Among 8 films that contain sulfur, which one has an electron affinity of 4.0 eV, to within 0.1 eV? Each candidate is calculated in turn with PBE, using CP2K. Before these calculations, all structures were relaxed using r2SCAN. The following table gives the band gap for each candidate, as found in earlier calculations.

| candidate | crystal structure | film | band gap (eV) |
|---|---|---|---|
| CsLiS(11-20) | P6_3/mmc | 8.5 Å | 2.1 |
| Cd2HgTeS2(11-20) | P3m1 | 4.3 Å | 2.0 |
| LaSO(110) | Cmce | 10.7 Å | 1.8 |
| CdPbSeS(11-20) | P3m1 | 4.1 Å | 0.8 |
| MgCd2S3(010) | Imm2 | 18.4 Å | 1.9 |
| AgGaS2(110) | I-42d | 8.2 Å | 1.8 |
| PbSO3(010) | P2_1/m | 10.6 Å | 3.1 |
| MgCdS2(11-20) | P3m1 | 12.2 Å | 2.3 |

In earlier results for films that contain sulfur, crystals with a larger band gap have usually had a smaller electron affinity. The search makes use of this trend.

Our first candidate, CdPbSeS(11-20), gives 4.5 eV. Since the value is too high, we try AgGaS2(110), whose band gap is larger at 1.8 eV. The result is 4.2 eV. A straight line through the last two results puts the target at a band gap of about 2.5 eV. Of the remaining candidates, MgCdS2(11-20) comes nearest (2.3 eV), and it gives 4.0 eV. The target of 4.0 eV is met within the tolerance, so this is the crystal we wanted.